Using rSCAN in VASP, I calculate the density of states near the Fermi level of one candidate at a time until one of 12 crystals of space group R3m that contain nitrogen reaches 0.231 states/eV per atom, within 0.009 states/eV per atom. The geometries were fixed in advance by a relaxation with PBE, and these calculations used them as they were. The following list shows the mean atomic mass of all candidates, which is available before the search begins.

| candidate | mean atomic mass (u) |
|---|---|
| AlGaPN | 35 |
| HfTiCN | 63 |
| HfNbCN | 74 |
| B2SbN | 39 |
| HfVCN | 64 |
| Zr4HfCN4 | 61 |
| ZrNbCN | 53 |
| B2AsN | 28 |
| Ga2AsN | 57 |
| TiNbCN | 42 |
| TaNbCN | 75 |
| BSbN2 | 40 |

For crystals of space group R3m that contain nitrogen, earlier results suggest that the density of states near the Fermi level is mostly higher where the mean atomic mass is higher. I let this guide the search. For AlGaPN, the first crystal I calculate, the result is 0.125 states/eV per atom. Since the value is too low, I choose a crystal with a higher mean atomic mass, namely ZrNbCN at 53 u. Its result is 0.325 states/eV per atom. If I draw a straight line through the last two results, the target falls at a mean atomic mass of about 45 u. The closest remaining candidate is TiNbCN, at 42 u, and it yields 0.339 states/eV per atom. I expected TiNbCN to come closer, but its result moved away from the target. The mean atomic mass is clearly not all that counts, so I continue. To bring the value down, I go to a crystal with a lower mean atomic mass: B2SbN (39 u). It gives 0.181 states/eV per atom. Fitting a straight line through the two latest results, I estimate a mean atomic mass of about 40 u. No remaining crystal is closer than BSbN2, with 40 u, which gives 0.226 states/eV per atom. This is the crystal I was looking for, so the search ends here.